**Tuning the mean nearest-neighbour distance of Si2GeO6 (C222) by biaxial strain in the (001) plane**

Sought: the biaxial strain in the (001) plane at which Si2GeO6 (C222) has a mean nearest-neighbour distance of 1.626 Å, within 0.001 Å. Calculated with MACE-MPA-0+D3(BJ) in MACE. The available settings are limited to -3, -1.5, 0, +1.5 and +3 %.

The search starts at 0 %, with a result of 1.632 Å. The current value is too high. It is known that stretching a crystal usually moves its atoms apart. The next setting is therefore −1.5 %, giving 1.629 Å. A linear estimate through the last two results gives about −3.0 %. Nearest available is −3 %: 1.626 Å. The result is within the tolerance, and the search stops.

Each run described above appears in the following table, in chronological order.

| strain (%) | mean nearest-neighbour distance (Å) |
|---|---|
| 0 | 1.632 |
| −1.5 | 1.629 |
| −3 | 1.626 |